# Matching a desired Fermi velocity within crystals that contain silicon

This search goes through 10 crystals that contain silicon to find a Fermi velocity of 3.5 ×10⁵ m/s within 0.2 ×10⁵ m/s. The calculations use rev-vdW-DF2 in Quantum ESPRESSO 7.5, one candidate at a time. The volume per atom of each candidate is known from earlier calculations. The values are listed below.

| candidate | structure | volume per atom (Å³) |
|---|---|---|
| TaSiC2 | R3m | 12.7 |
| SiPbC2 | Pmm2 | 15.7 |
| Si2SnC | R3m | 17.1 |
| NbSiC2 | R3m | 12.7 |
| SiSn2C | R3m | 20.4 |
| HfSiC2 | P-6m2 | 13.1 |
| SiSnAsP | R3m | 22.8 |
| ZnSiN2 | P-6m2 | 12.0 |
| SiPb2C | Pmm2 | 23.5 |
| InAuSi | I4mm | 20.0 |

We rely on a trend found in earlier results for crystals that contain silicon. A larger volume per atom there mostly comes with a higher Fermi velocity. This trend informs which candidate to try.

The search starts with SiSn2C, which gives 7.0 ×10⁵ m/s. The result is above the target. A smaller volume per atom is chosen next: SiPbC2, with 15.7 Å³, which gives 7.9 ×10⁵ m/s. The rule of thumb fails for SiPbC2, whose result moved away from the target. The volume per atom does not account for everything. Since the value is too high, ZnSiN2 is taken next for its smaller volume per atom of 12.0 Å³. The result is 3.4 ×10⁵ m/s. The result agrees with the target of 3.5 ×10⁵ m/s within the tolerance. This crystal is the one looked for.